### Adjusting the biaxial strain in the (0001) plane to obtain a chosen density of states near the Fermi level for ReMoTe2S2 (P3m1)

The aim of this part is to find the biaxial strain in the (0001) plane at which the density of states near the Fermi level of ReMoTe2S2 (P3m1) reaches 0.341 states/eV per atom, to within 0.010 states/eV per atom, using optB88-vdW calculations in CP2K. These calculations start from crystal structures which had been relaxed with PBE+D3(BJ) beforehand. Only the settings -4.5, -3, -1.5 and 0 % were available for the runs.

Starting at 0 %, the calculation returns 0.443 states/eV per atom. Run one used an end setting and came out too high. That leaves settings on one side only. Next is -1.5 %, which gives 0.417 states/eV per atom.

The last step went in the right direction but not far enough, so the next run was made further on at -4.5 %, which gives 0.320 states/eV per atom. As the target is somewhere between the results at -4.5 % and -1.5 %, a run at -3 %, between the two, was made next, and the result is 0.378 states/eV per atom. Neither -4.5 % nor -3 % meets the tolerance, although the target of 0.341 states/eV per atom lies between their results and the two settings are neighbours. The closest result is 0.320 states/eV per atom, from -4.5 %. Drawing a straight line between both results gives about -4.0 % for the target.

The table below lists all of the runs described above, in the order in which they were carried out.

```
strain (%)  DOS within 0.2 eV of the Fermi level (states/eV per atom)
0                                                               0.443
-1.5                                                            0.417
-4.5                                                            0.320
-3                                                              0.378
```